# Lattice parameter a of Ti2Te2C (I4/mmm) as a function of share of Te replaced by Se

Goal: find the share of Te replaced by Se at which the lattice parameter a of Ti2Te2C (I4/mmm) equals 5.7928 Å to within 0.0030 Å. Method: rev-vdW-DF2 calculations in Quantum ESPRESSO. For this question, the set of allowed settings is fixed: 0, 25, 50, 75 and 100 %.

At 75 %, the first run gives 5.8129 Å.

The value is above the target. With only one run we cannot tell which way to move, so we try 25 %. The result is 5.8419 Å.

That step was in the wrong direction. A run at 100 %, on the other side, gives 5.7948 Å.

The value is close enough to the target of 5.7928 Å, so no further run is needed.